My question here is simple: what strain along [0001] under uniaxial stress brings the density of AuPdSn2 (P-3m1) to 10.236 g/cm³, give or take 0.005 g/cm³? To find out, I ran PBE calculations in VASP. I could only run the calculations at -1.5, -0.75, 0, +0.75 and +1.5 %, so the answer has to come from those settings.

I started at 0 % and got 10.187 g/cm³. So far the value was too low. It is well established that stretching a crystal usually lowers its density, so the next setting to try was −1.5 %, and it gave 10.235 g/cm³. Since this is within the tolerance, there was no need for another run.